# Screening crystals that contain arsenic by mean nearest-neighbour distance

Goal: among 12 crystals that contain arsenic, find one whose mean nearest-neighbour distance is 1.991 Å within 0.020 Å. Method: SevenNet-l3i5 calculations in SevenNet, one candidate after another. For every candidate, the mean atomic mass is already known. It is listed in the table below.

```
candidate,structure,mean atomic mass (u)
Ga4InAs5,I-4m2,76.8
AlGa2As3,I-4m2,65.2
Li6BiAsO8,P2,28.3
Na3AsS4,P-43m,34.0
NbMoAs2,P-6m2,84.7
MgSiAs2,Pna2_1,50.6
Rb2Cd8As3P3,P2/m,86.7
CoNiAs2,P-3m1,66.9
InAs,zinc blende,94.9
In5AsP4,Imm2,77.3
GaIn3As2N2,R3m,74.0
AlGa3In2As6,P3m1,76.3
```

Among crystals that contain arsenic, a higher mean atomic mass mostly goes with a larger mean nearest-neighbour distance, as earlier results show. We use this to choose among the candidates.

The first candidate is Na3AsS4. Its mean nearest-neighbour distance comes out as 2.438 Å. The result is above the target. The next choice is a crystal with a lower mean atomic mass: Li6BiAsO8, at 28.3 u. It gives 1.985 Å. No further crystals need to be checked, because this result is within the tolerance. This crystal is the one that was looked for.